**HfTi3O8 (Cm): finding the right pressure for a target density**

Take HfTi3O8 (Cm). Which pressure gives it a density of 4.971 g/cm³, to within 0.040 g/cm³? We'll find out by running MACE-MPA-0 in MACE 0.3.16. We can't pick any setting we like. We can run at 0, 5, 10 and 20 GPa, and only there.

Start with 0 GPa. It comes out at 4.796 g/cm³. Right now we are too low. Here is the physics: pressure raises the density. That points to 5 GPa. The result is 4.945 g/cm³. That is within the tolerance. We stop here.